### Adjusting share of Cd replaced by Mg to reach a chosen lattice parameter a in In2Cd3SiO8 (Cm)

The question was at which share of Cd replaced by Mg the lattice parameter a of In2Cd3SiO8 (Cm) came to 17.5018 Å, within 0.0300 Å. This was answered by PBE calculations in VASP 6.6.1. We could run the calculations at 0, 33.3, 66.7 and 100 %, and at no other settings.

A first calculation at 33.3 % gave 17.5787 Å.

Too high. With only one point the direction was not known, so a second run followed at 66.7 %, giving 17.4974 Å.

That met the target within the tolerance. The search was closed after two runs.

Between the runs, interpolation gave about 64.9 % as the setting for exactly 17.5018 Å.